## Picking a crystal by its bulk modulus among crystals that contain barium

Out of 13 crystals that contain barium, we want the one with a bulk modulus of 42.0 GPa, within 4.0 GPa. Candidates are calculated in turn with PET-OMat-S, using UPET 0.3.1.

Here is the volume per atom of each candidate, as found in earlier calculations.

```
candidate    structure  volume per atom (Å³)
Ba2NiB6O12         R-3                  11.8
Ba2HfSe2S2      I4/mmm                  29.3
Ba2WMoO8           I-4                  17.6
BaYSiH           P-6m2                  25.2
BaAl3Cu           I4mm                  22.2
Ba2NbAlO6       P4/mmm                  13.3
Ba2Pd4Bi3P        P4mm                  26.3
Ba2MgHgO4       P4/mmm                  19.4
Ba2HgTeO6        Fm-3m                  15.8
BaSrCa8           P4/m                  45.3
BaGa2Te4          Cccm                  36.9
Ba3SrO4          Pm-3m                  21.1
Ba3Mn4PbO12      P-3m1                  13.2
```

Among crystals that contain barium, a larger volume per atom has mostly gone with a lower bulk modulus in earlier results. That guides which candidate we try.

First up is BaAl3Cu, which gives 52.3 GPa. Above the target, so a larger volume per atom is next: BaYSiH with 25.2 Å³. Result: 41.9 GPa. That is close enough to 42.0 GPa. This crystal is the answer, and the search took two runs.